For WSi2 (I4/mmm), the biaxial strain in the (001) plane giving a volume per atom of 13.434 Å³ (within 0.040 Å³) is determined by PBE calculations in GPAW. Results can be obtained for -3.6, -2.4, -1.2 and 0 %, but not for intermediate or other settings.

Starting at −2.4 %, the result is 13.182 Å³.
The result so far is too low. The search continues on the side indicated by the fact that stretching a crystal usually gives it more volume, with 0 % giving 13.708 Å³.
By linear estimate from the last two runs, the target lies at about −1.3 %. The run at −1.2 %, the nearest setting available, gives 13.441 Å³.
The result is within tolerance, which ends the search after three runs.